Which of 8 crystals that contain lithium reaches a shear modulus of 19.7 GPa? A deviation of up to 1.0 GPa is accepted. The candidates are calculated one after the other, using MACE-MPA-0 in MACE.

Earlier calculations give the volume per atom for every candidate. The table lists them.

| candidate | volume per atom (Å³) |
|---|---|
| LiAlO2 (P4_12_12) | 10.93 |
| Na3LiI4 (P-43m) | 42.76 |
| LiAsO2 (R-3m) | 11.10 |
| Li4Au2SnPb (R3m) | 18.08 |
| LiNbO3 (R3c) | 11.18 |
| Li3ScMo2As2O14 (P-1) | 12.53 |
| Cs4Na3LiSi2O8 (P1) | 18.55 |
| NaLiFe2As2 (P4mm) | 15.79 |

Earlier results cover crystals that contain lithium. Within this group, the shear modulus is mostly lower when the volume per atom is larger. This trend guides the next choice.

The first candidate is Na3LiI4. Its shear modulus comes out as 2.6 GPa. The result falls short. The search moves to a smaller volume per atom. The candidate is Li4Au2SnPb, at 18.08 Å³. The result is 19.5 GPa. Its value meets the target of 19.7 GPa within the tolerance. The search stops with this crystal.